For 9 crystals of space group I-42d, the formation energy is not yet known. The crystal that reaches -1.614 eV/atom, within 0.060 eV/atom, is located by calculating the candidates successively with LDA in VASP.

The following table gives the mean atomic mass of every candidate, which is available beforehand:

| candidate | mean atomic mass (u) |
|---|---|
| BeGeN2 | 27.41 |
| CuPN2 | 30.63 |
| ZnSiSb2 | 84.25 |
| Mg2SO | 24.17 |
| ZnSiAs2 | 60.83 |
| ZnGeP2 | 49.99 |
| ZnSiP2 | 38.85 |
| YAgTe2 | 112.99 |
| AgGaS2 | 60.43 |

The choice follows a trend seen in earlier results for crystals of space group I-42d, in which a higher mean atomic mass mostly goes with a higher formation energy.

For CuPN2, the first candidate, the calculation yields -0.497 eV/atom. This is too high, so a crystal with a lower mean atomic mass is taken next: Mg2SO, whose mean atomic mass is 24.17 u. It gives -2.090 eV/atom. A straight line through the last two results places the target at a mean atomic mass of about 26.10 u. Of the remaining candidates, BeGeN2 comes nearest (27.41 u), and it gives -0.923 eV/atom. The search ends without a match. From the results so far and the rule that guided the search, the wanted crystal should have a mean atomic mass between 24.17 u and 27.41 u. None of the untried candidates falls in that range. The closest result was that of Mg2SO, at -2.090 eV/atom.